Finding the biaxial strain in the (11-20) plane that gives MoP (WC type) the mean nearest-neighbour distance I want

Which biaxial strain in the (11-20) plane brings the mean nearest-neighbour distance of MoP (WC type) to 2.408 Å, within 0.002 Å, can be answered with PBEsol+SOC calculations in the unnamed plane-wave code, and that is what was done here. The calculations can only be done at -2, -1, 0, +1 and +2 %, not at values in between.

A first calculation at +2 % comes out at 2.457 Å. Because stretching a crystal usually moves its atoms apart, a result that is too high points toward 0 %. Running that setting gives 2.438 Å. From a straight line through the last two runs, the target should be met at around −3.2 %. The closest setting is −2 %, and it gives 2.407 Å. The result is within the tolerance, which ends the search after three runs.

The table below lists every run from the steps above, in the order they were carried out.

\begin{tabular}{lr}
\hline
strain (\%) & mean nearest-neighbour distance (Å) \\
\hline
2 & 2.457 \\
0 & 2.438 \\
-2 & 2.407 \\
\hline
\end{tabular}